## Screening crystals of three elements for a prescribed effective electron mass

Among 9 crystals of three elements, one is to be found whose effective electron mass equals 0.23 mₑ within a tolerance of 0.02 mₑ. The candidates are calculated one after another, with PBEsol in VASP 6.6.1. The following values of the band gap are available from earlier calculations.

| candidate | structure | band gap (eV) |
|---|---|---|
| Y4GaN5 | R3m | 0.9 |
| Si2SnC3 | P3m1 | 0.6 |
| BaZrO3 | cubic perovskite | 3.2 |
| HfSiO4 | C2 | 4.9 |
| MgCd2Te3 | Imm2 | 1.2 |
| Al2InN3 | Cc | 2.0 |
| Ga2InN3 | I-4m2 | 0.7 |
| CsRbO2 | Pmmm | 1.8 |
| Si2CO6 | C222 | 5.9 |

Earlier results for crystals of three elements show a tendency for a larger band gap to go with a larger effective electron mass, and this tendency guides the search.

The search is begun with MgCd2Te3, for which 0.10 mₑ is obtained. This is too low, so a crystal with a larger band gap is taken next: Al2InN3, whose band gap is 2.0 eV. It gives 0.23 mₑ. This crystal meets the target within the tolerance, and no further candidates are examined after two runs.